Which of 13 single layers has a work function of 5.704 eV, within 0.050 eV? To find out, we run WC calculations in SIESTA, one candidate per run. So we start from what earlier calculations give for the mean nearest-neighbour distance of each candidate:

```
candidate  mean nearest-neighbour distance (Å)
ReWSe4                                    2.54
ZrTaMoSe6                                 2.60
FeBr2                                     2.59
TiSe2                                     2.56
TiS2                                      2.42
TiTe2                                     2.77
ZrNbWS6                                   2.46
TaMoTe4                                   2.76
NbBiSe4                                   2.65
GeSnTe4                                   2.87
ZrTaMoTe6                                 2.79
CrFeO4                                    1.89
NbWS4                                     2.42
```

We can lean on earlier results here. For single layers, a larger mean nearest-neighbour distance mostly comes with a smaller work function. Starting with ReWSe4, we get a work function of 4.766 eV. The result lies below the target. The next candidate therefore has a smaller mean nearest-neighbour distance, namely TiS2 at 2.42 Å, and gives 5.705 eV. That matches 5.704 eV, so the search ends here after two runs.